Finding the strain along [0001] under uniaxial stress that gives SiPbS3 (R3c) a chosen volume per atom

The aim is to find the strain along [0001] under uniaxial stress giving SiPbS3 (R3c) a volume per atom of 26.57 Å³, accurate to 0.03 Å³. Each run is a PBEsol calculation in Quantum ESPRESSO 7.5. We can run calculations at -2, -1, 0, +1 and +2 % and at no other settings.

A first calculation at +1 % yields 26.86 Å³.

The current value is too high. It is known that stretching a crystal usually gives it more volume, so −1 % is the sensible next step. The run at −1 % gives 26.56 Å³. The result lies within the tolerance, which ends the search after two runs.